For Zn5CdTeSe5 (Cm), the share of Zn replaced by Cu is sought at which the maximum gap near the Fermi level comes to 1.419 eV, with a tolerance of 0.004 eV. The runs are r2SCAN calculations performed in VASP. Within the present scheme, calculations are possible exclusively at 0, 6.67, 10 and 20 %.

The search begins at 10 %, where the value is 1.366 eV. As the result is too low and its dependence on the setting is not yet known, a second run follows at 20 %, which yields 1.339 eV. As the previous step increased the distance from the target, the next run is made at 6.67 %, on the opposite side, with the result 1.376 eV. The last step went in the right direction but not far enough. The next run, at 0 %, further along, gives 1.421 eV. With this result inside the tolerance, the search ends.